At which biaxial strain in its plane does Re2WSe3S3 (single layer) have a band gap of 0.15 eV, within 0.01 eV? The calculations below, done with PBEsol in GPAW 26.7.0, answer this. Settings other than -2, -1, 0, +1 and +2 % cannot be run.

I started at −1 %, which gives 0.20 eV. That is too high, and one run does not show which way to go, so the second run is at +1 %. It gives 0.30 eV. From a straight line through the last two points, the target falls at about −2.0 %. At −2 %, the nearest setting, the result is 0.15 eV. That is close enough to 0.15 eV, so no further runs are needed.